Find the thickness of a film with (10-10) faces at which Ru (hcp) has a mean nearest-neighbour distance of 2.6372 Å, within 0.0008 Å. The runs use PBE in VASP. The search is restricted to 7.1, 9.4, 11.8 and 14.1 Å, since no other settings can be run.

Start at 9.4 Å: the result is 2.6242 Å. This is too low, and one run cannot show which way to go, so a second run is made at 11.8 Å. It gives 2.6368 Å. The result meets the target 2.6372 Å within the tolerance, so no further run is needed.